This search looks for the pressure at which the volume per atom of AlP (zinc blende) comes to 20.400 Å³, to within 0.060 Å³. WC calculations, run in SIESTA. Runs are possible only at 0, 1.5, 3 and 6 GPa.

At 0 GPa the result is 20.750 Å³. As pressure lowers the volume per atom, a value that is too high calls for a step toward 3 GPa. That run gives 20.072 Å³. A straight line through the last two runs reaches the target near 1.5 GPa. Nearest available setting 1.5 GPa gives 20.396 Å³. This is within tolerance of the target, so the search ends.